For CsPbCl3 (cubic perovskite), the question is which isotropic strain brings the band gap to 1.34 eV within 0.03 eV. Calculations with LDA in the unnamed code were used to find out. The calculations were limited to the settings -3, -1.8, -1.2, -0.6 and 0 %. Any answer therefore refers to one of these values rather than to a point in between.

At -0.6 %, the first calculation gives 1.44 eV. The result is too high, and a second point is needed to know which way to go. At -1.2 % the value is 1.34 eV. This lies close enough to the target of 1.34 eV, and the search was therefore stopped after two runs.